Goal: find the biaxial strain in the (001) plane at which GaCuS2 (I-42d) has a strain normal to the plane of -1.5 %, give or take 0.2 %. Method: MS-PBEl in VASP. The runs are limited to the following settings: -1.5, -0.75, +0.75 and +1.5 %.

Starting point -0.75 %, result 0.9 %. The value so far is too high. Since a crystal that is stretched in a plane usually gets thinner across it, the next run goes to +0.75 %, which gives -0.8 %. The last two runs, joined by a straight line, hit the target at roughly +1.37 %. +1.5 % is the nearest setting I can use, and it gives -1.6 %. Close enough to the target of -1.5 %. Done after three runs.